**Selecting one of the crystals that contain tantalum by its formation energy**

Out of 13 crystals that contain tantalum we seek one whose formation energy is -2.0109 eV/atom to within 0.1000 eV/atom, computing the formation energy for one candidate at a time with PBE in the unnamed plane-wave code.

Known values of the mean atomic mass for the candidates are as follows.

| candidate | mean atomic mass (u) |
|---|---|
| TaVCN (Pmm2) | 64 |
| HfTaC2 (P4/mmm) | 96 |
| YTaO4 (P2_1) | 56 |
| Ta5NbC3 (Cm) | 115 |
| YTaO4 (C2/c) | 56 |
| Ta3Co2NiSi3 (P3m1) | 89 |
| TaTeS (F-43m) | 114 |
| TaInO3 (R32) | 69 |
| TaVO4 (Cmc2_1) | 49 |
| Ba2TaAlO6 (P4/mmm) | 58 |
| Li2TaNbO6 (R-3) | 38 |
| TaNb2BiO10 (Amm2) | 53 |
| TaInPb2O6 (P4/mmm) | 81 |

Earlier results for crystals that contain tantalum show that those with a higher mean atomic mass mostly have a higher formation energy. This guides the choice of the next candidate. The first run is for TaVO4 and gives -2.4153 eV/atom. Since the value is too low, the next crystal should have a higher mean atomic mass. The choice is YTaO4 (P2_1), at 56 u, and it yields -3.1784 eV/atom. With YTaO4 (P2_1) the value moved away from the target, contrary to the rule of thumb. The mean atomic mass evidently does not decide everything, and the search goes on. Because the last result falls short of the target, TaInPb2O6 is taken next for its higher mean atomic mass of 81 u. Its result is -1.7626 eV/atom. Assuming a linear relation through the last two results, the target corresponds to a mean atomic mass of about 77 u. The remaining candidate closest to this is TaInO3, with a mean atomic mass of 69 u, and it yields -2.0546 eV/atom. This crystal is the one that was looked for, so the search ends here.